Consider 11 crystals of space group R3m. Using PET-MAD-S 1.6 in UPET, we calculate the maximum zone-centre phonon frequency without LO shift candidate by candidate until one reaches 339.3 cm⁻¹ within 10.0 cm⁻¹. For each candidate, the bulk modulus has been calculated before, and we gather these values in the table below.

| candidate | bulk modulus (GPa) |
|---|---|
| ScAl2InN4 | 229 |
| Al3Ga4InSb8 | 48 |
| GaInBiSb | 39 |
| CdPbP2 | 54 |
| Zr2TaNb2N5 | 232 |
| Zr4Te3SeS4 | 38 |
| Ga2AsP | 70 |
| ZnRuP2 | 97 |
| Cd3Hg2SeS4 | 56 |
| GaIn4As3P2 | 61 |
| Hg5Te2Se2S | 43 |

Earlier results for crystals of space group R3m show that those with a higher bulk modulus mostly have a higher maximum zone-centre phonon frequency without LO shift, and we use this to guide the choice among the candidates.

First we calculate Zr2TaNb2N5 and obtain a maximum zone-centre phonon frequency without LO shift of 567.5 cm⁻¹. Since the result is too high, we choose Ga2AsP, whose bulk modulus of 70 GPa is lower. The calculation gives 342.4 cm⁻¹. With this result the search ends, since the crystal matches the target of 339.3 cm⁻¹.